# Search among crystals of four elements for a given formation energy

Search among 10 crystals of four elements for a formation energy of 0.392 eV/atom, within 0.050 eV/atom. Each candidate is calculated separately with PBE, using CP2K 2026.2. The following table lists the volume per atom of each candidate, known from earlier calculations.

| candidate | structure | volume per atom (Å³) |
|---|---|---|
| AlGa2In3N6 | P31m | 13.840 |
| Si4Ge2SnC | P3m1 | 20.323 |
| CoPdSeO | R3m | 14.644 |
| AlGaBN3 | P3m1 | 9.517 |
| YSc3GaN5 | Cm | 11.992 |
| LaTiBi2O6 | P3m1 | 15.002 |
| YNi2B2C | I4/mmm | 10.914 |
| Ga3In2SbAs4 | R3m | 27.668 |
| AlInSbAs | Pmm2 | 29.863 |
| GeSnSb4Se8 | Cm | 29.682 |

Earlier results for crystals of four elements show that those with a larger volume per atom mostly have a higher formation energy. This guides the choice of the next candidate.

1. AlGa2In3N6 is calculated first and gives -0.273 eV/atom.
2. Too low, so a larger volume per atom is chosen: Si4Ge2SnC, at 20.323 Å³. Result: 0.362 eV/atom.

This crystal meets the target 0.392 eV/atom within the tolerance, so it is the one sought. The search ends after two runs.